At which biaxial strain in the (001) plane does the mean nearest-neighbour distance of Ge3Sn (P2_1/m) come to 2.5093 Å, within 0.0010 Å? I settle this with PBEsol calculations in GPAW. The set of settings I can compute is fixed to -0.8, 0, +0.8 and +1.6 %, and no other setting can be checked.

I begin with a run at 0 % and obtain 2.5200 Å. The result so far is too high. Since stretching a crystal usually moves its atoms apart, I move to −0.8 %, which gives 2.5098 Å. This is within the tolerance, so I stop here.